Finding a target density among crystals that contain hafnium

We look for a crystal with a density of 7.8 g/cm³, allowing 0.1 g/cm³, among 10 crystals that contain hafnium. One candidate at a time is calculated with CHGNet 0.3.0 in the chgnet package. Each candidate's mean atomic mass is known from the start and appears in the following table.

| candidate | structure | mean atomic mass (u) |
|---|---|---|
| HfTi2MoO8 | Cmmm | 42 |
| HfSiO4 | I4_1/amd | 45 |
| HfSn3O8 | P-4m2 | 55 |
| Hf4CN3 | Pm-3m | 96 |
| Hf3TiO8 | I-42m | 59 |
| HfRuPb2O6 | I4/m | 79 |
| HfSnO4 | P4/mmm | 60 |
| Sr3HfNb2O9 | P4/mmm | 51 |
| ZrHfO4 | Cmmm | 56 |
| HfNbO4 | R-3m | 56 |

Within crystals that contain hafnium, the density has mostly been higher where the mean atomic mass is higher, according to earlier results. This rule, limited to crystals that contain hafnium, steers the choice of candidates.

1. The first candidate is HfTi2MoO8, with a density of 6.0 g/cm³.
2. That is too low, so the next candidate has a higher mean atomic mass: HfSn3O8, with 55 u. It gives 7.8 g/cm³.

This crystal is the one that was looked for, so the search ends here.